This search looks for the number of layers that brings the mean nearest-neighbour distance of PtO2 (P6_3mc) to 2.0514 Å within 0.0005 Å. All runs use MACE-MPA-0+D3(BJ) in MACE. Runs are possible only at the following settings: 1, 2, 3 and 5 layers.

The search begins at 2 layers, which gives 2.0533 Å. Since the value is too high and a single run gives no direction, 3 layers is tried next, with a result of 2.0515 Å. That is close enough to 2.0514 Å, and the search stops after two runs.